To find the biaxial strain in the (11-20) plane that brings the density of CeMg2Cu9 (P6_3/mmc) to 7.924 g/cm³, within a tolerance of 0.020 g/cm³, a sequence of LDA calculations was run with the unnamed plane-wave code. In practice this question can only be addressed at -3, -2, -1 and 0 %, since these are the only settings at which runs are possible.

At -2 %, the initial calculation yields 7.885 g/cm³.

The result so far was too low, and since stretching a crystal usually lowers its density, the next run used -3 %, which gave 7.960 g/cm³. The target of 7.924 g/cm³ falls between the results for -3 % and -2 %, two neighbouring settings, and since neither is within the tolerance, the search concluded without a match. The closest result is that of -3 %, at 7.960 g/cm³, while a straight line between the two points meets the target at about -2.5 %.